### Choosing the biaxial strain in the (110) plane that gives Ba2TaInO6 (P4/mmm) its target band gap

Task: determine the biaxial strain in the (110) plane for which the band gap of Ba2TaInO6 (P4/mmm) equals 1.06 eV to within 0.01 eV, using LAK calculations in VASP. The geometries used here come from relaxations with PBEsol. Only -1.5, -1, -0.5 and 0 % may be used as settings for the runs.

A first calculation at 0 % yields 1.14 eV. The first run, at the outermost setting, gave a value that is too high. With that, the search can only move in one direction. Next comes -1 %, with a result of 1.06 eV. This is within the tolerance of the target, so the search ends here.